Problem: at which pressure does the volume per atom of TiPbTeO2 (I4mm) reach 15.630 Å³, within 0.100 Å³? We answer this with calculations using PET-OMAD-S in UPET 0.3.1. The calculations are limited to the settings 0, 5, 10 and 20 GPa.

Step 1: run at 5 GPa. The value is 16.217 Å³. Physics helps here: pressure lowers the volume per atom. The current value is too high. So we move to 20 GPa. Its result is 14.612 Å³. From the last two points, a straight line predicts the target at roughly 10.5 GPa. We choose 10 GPa, which is closest. The result is 15.627 Å³. This lies within the tolerance, so we are done.

The next table summarizes the runs described so far. They are listed in the order in which they were carried out.

```
pressure (GPa)  volume per atom (Å³)
5                             16.217
20                            14.612
10                            15.627
```